Which pressure puts the lattice parameter c of SrYGaO4 (I4mm) where I want it

Target for SrYGaO4 (I4mm): a lattice parameter c of 12.04 Å, within 0.01 Å. I change the pressure and calculate each setting with PBE in VASP 6.6.1. For this, I am restricted to runs at 0, 4, 8, 12 and 16 GPa.

I started at 0 GPa and got 12.26 Å. Result is too high. From physics, pressure usually shortens the lattice parameters. Next I ran 8 GPa, and it gave 12.11 Å. A straight line through the last two runs reaches the target at about 11.7 GPa. The nearest setting available is 12 GPa, which gives 12.04 Å. This is within tolerance, so the search ends after three runs.